The target is an entropy at 298 K of 38.6 J/(K·mol of atoms) for KCl (rock salt), within 0.5 J/(K·mol of atoms). We calculate with PBEsol in Quantum ESPRESSO 7.5 to locate the share of Cl replaced by H that gives it. Runs are available at 0, 25, 50 and 75 % and at no other setting.

A first calculation at 0 % gives 41.2 J/(K·mol of atoms).

The opening run at the edge of the range returns a value above the target. That leaves settings on one side only, and 25 % comes next, with a result of 38.9 J/(K·mol of atoms). That meets the target of 38.6 J/(K·mol of atoms) within the tolerance, and the search stops after two runs.